# Finding the pressure that gives BN (P6_3/mmc) a target band gap

At which pressure does the band gap of BN (P6_3/mmc) reach 3.96 eV, within 0.02 eV? We answer this with PBE+D3(BJ) calculations in the unnamed code. The available settings are 0, 0.3, 0.7, 0.9, 1.5, 2.1, 3, 4.5, 5, 9, 10, 15, 22.5 and 30 GPa, and no others can be used for a run.

We begin with 0 GPa, which gives 4.24 eV. The first run used a setting at one end of the range, and its value came out too high. That leaves only settings on one side, so the next run uses 2.1 GPa, which gives 4.14 eV. Fitting a straight line through the last two results gives about 5.88 GPa. The next run is at 5 GPa, as close as we can get, and it gives 4.08 eV. From the last two runs, a straight line suggests 10.80 GPa. We take the nearest available setting, 10 GPa, and obtain 4.02 eV. A linear estimate from the last two runs puts the target near 15.00 GPa. We run at 15 GPa, the closest available setting, and get 3.96 eV. That is within the tolerance, and the search ends here.